At which share of S replaced by Se does SiS2 (I-42d) reach a lattice parameter c of 8.626 Å, within 0.020 Å? PBEsol calculations in VASP answer this. The available settings are 0, 25, 50, 75 and 100 %, and no others.

The run at 75 % comes out at 8.960 Å.

This is too high. To find the direction, a second run at 50 % gives 8.875 Å.

Going on in the same direction, the run at 0 % gives 8.618 Å.

The target of 8.626 Å is met within the tolerance, and the search stops here.

Here are the runs in the order they were carried out.

| share replaced (%) | c (Å) |
|---|---|
| 75 | 8.960 |
| 50 | 8.875 |
| 0 | 8.618 |